Which share of Se replaced by S brings the lattice parameter c of SbSeI (Pnma) to 10.329 Å, give or take 0.010 Å? The calculations below, done with PBE+D3(BJ) in GPAW, settle it. Runs were only possible at 0, 25, 50, 75 and 100 %, so the answer is limited to those points.

I began at 50 % and got 10.258 Å. Since the value is too low and a single point gives no direction, I tried 25 % next, which gives 10.333 Å.

That is within tolerance of the target, so the search stops here. To hit 10.329 Å exactly, interpolation between runs suggests about 26.3 %.